I ask which of 14 crystals that contain hafnium has a transverse speed of sound of 1.4 km/s, within 0.1 km/s, and calculate the transverse speed of sound for one candidate at a time with MACE-MPA-0 in MACE 0.3.16. I list the volume per atom of each candidate as found in earlier calculations.

| candidate | structure | volume per atom (Å³) |
|---|---|---|
| ZrHfCo4Si4 | Cmmm | 13.530 |
| ZrHfCo4SiGe3 | Amm2 | 14.337 |
| HfMn2SnO6 | R3 | 12.605 |
| BaHf2PbO6 | P4/mmm | 14.625 |
| HfO2 | Pca2_1 | 11.245 |
| Hf6CN5 | C2/m | 11.737 |
| ZrHfNO | R3m | 12.338 |
| ZrHf3O8 | P2/m | 12.886 |
| ZrHfTi2N4 | Cmme | 10.870 |
| HfSiSn2O8 | Pmmm | 11.553 |
| SrHfZnCd3Sb4 | Pm | 26.848 |
| HfTa2NiO8 | P2 | 11.807 |
| ZrHfN | Pmn2_1 | 15.773 |
| Zr3Hf2O10 | C2/m | 11.217 |

The choice is guided by a trend seen earlier for crystals that contain hafnium. Where the volume per atom is larger, the transverse speed of sound is mostly lower.

Hf6CN5 comes first and gives 3.3 km/s. Since the result lies above the target, I choose a candidate with a larger volume per atom. It is SrHfZnCd3Sb4 (26.848 Å³), and the result is 1.4 km/s. With this result the crystal matches the target, and I stop.